InAlN2 (I-42d): the thickness of a film with (110) faces needed for a target mean nearest-neighbour distance

This search finds the thickness of a film with (110) faces that gives InAlN2 (I-42d) a mean nearest-neighbour distance of 1.873 Å, within 0.002 Å. Each run is an LDA calculation in GPAW. No setting other than 4.9, 6.6, 8.2 and 9.9 Å can be run.

At 9.9 Å, the first run yields 1.906 Å. The opening run, at an extreme setting, gave too high a value. That leaves settings on a single side. Next is 6.6 Å, with a result of 1.886 Å. The step helped but did not reach the target. A run further on, at 4.9 Å, yields 1.873 Å. This is within the tolerance, so the search ends.